# Biaxial strain in the (001) plane as a control parameter for the minimum direct gap of AlIn5P6 (Pm)

For AlIn5P6 (Pm), the biaxial strain in the (001) plane required to bring the minimum direct gap to 0.81 eV, within 0.01 eV, was established by a series of PBE calculations with SIESTA. The search is limited to the values -2, -1, 0, +1 and +2 %, at which calculations can be performed.

The search was started at 0 %, where 0.89 eV was found. The first result is above the target, so a second point at -2 % was calculated to find the direction of change. A value of 0.95 eV was obtained. A straight line through the last two runs reaches the target at about +2.7 %. The nearest available setting, +2 %, gave 0.67 eV. The runs at 0 % and +2 % lie on either side of the target. An intermediate setting, +1 %, was therefore used, and 0.81 eV was obtained. This result agrees with the target within the tolerance, so that no further runs were required.